The aim is to find which of 11 crystals of space group P3m1 that contain nitrogen has a minimum direct gap of 6.43 eV, within 0.10 eV. The minimum direct gap is calculated for one candidate at a time with HSE06 in VASP 6.6.1. All structures had previously been relaxed with PBE.

For each candidate, the mean atomic mass is available in advance:

```
candidate  mean atomic mass (u)
Y3GaN4                     49.1
Y3Sc2AlN6                  39.0
MgSiN2                     20.1
ScAl3B2N6                  19.3
Y3Sc2BN6                   37.6
Al3BN4                     18.5
AlB3N4                     14.4
Y3Sc2GaN6                  42.5
Y3Sc2InN6                  46.3
ScGaN2                     35.7
GaInBN3                    39.6
```

The candidates are crystals of space group P3m1 that contain nitrogen. For such crystals of space group P3m1 that contain nitrogen, earlier results link a higher mean atomic mass with a smaller minimum direct gap in most cases. The choice relies on this link.

1. The first calculation, for Y3Sc2InN6, yields a minimum direct gap of 2.10 eV.
2. Below target. Next is AlB3N4, chosen for its lower mean atomic mass (14.4 u), with the result 6.39 eV.

With this result the target of 6.43 eV is met, and the search stops after two runs.